The longitudinal speed of sound of 10 crystals that contain strontium is calculated one candidate at a time, with PBEsol in VASP, until one reaches 4.15 km/s within 0.20 km/s. Each candidate is listed with its known mean atomic mass:

| candidate | structure | mean atomic mass (u) |
|---|---|---|
| SrZr2PbO6 | Cmmm | 57.33 |
| Sr2SiGeO6 | Pmma | 37.19 |
| SrMnTeO6 | P312 | 40.68 |
| SrPbTe2 | P4/mmm | 137.50 |
| SrO | rock salt | 51.81 |
| SrTl | CsCl type | 146.00 |
| Sr2TiTaNi2As4 | C222 | 82.11 |
| SrAl2C2 | P-3m1 | 33.12 |
| SrMgS2 | R-3m | 44.01 |
| SrLaCu4Si4 | Cmmm | 59.31 |

The choice is guided by earlier results for crystals that contain strontium: a higher mean atomic mass usually comes with a lower longitudinal speed of sound.

1. Sr2SiGeO6 is calculated first and gives 8.07 km/s.
2. This is too high, so the next candidate has a higher mean atomic mass: SrTl, with 146.00 u. It gives 2.68 km/s.
3. The result lies below the target, so SrPbTe2 is tried next, as its mean atomic mass is lower (137.50 u). It gives 3.22 km/s.
4. The value lies below the target, so Sr2TiTaNi2As4 is chosen for its lower mean atomic mass, 82.11 u. It yields 4.13 km/s.

This is within the tolerance, and the search stops at this crystal after four runs.